Co3NiSi8 (Cmmm): determination of the pressure required for a specified lattice parameter a

This memo sets out a search for the pressure giving Co3NiSi8 (Cmmm) a lattice parameter a of 7.453 Å within 0.009 Å, using PBEsol calculations in VASP 6.6.1. Calculations can only be run at the following settings: 0, 5, 10 and 15 GPa.

At 10 GPa the result is 7.402 Å. The value so far is too low. Since pressure usually shortens the lattice parameters, the next setting is 0 GPa, on the side this indicates. It gives 7.519 Å. Drawing a straight line through the two most recent results puts the target near 5.6 GPa. At 5 GPa, the closest available setting, the result is 7.457 Å. That lies within tolerance, and no further runs are needed.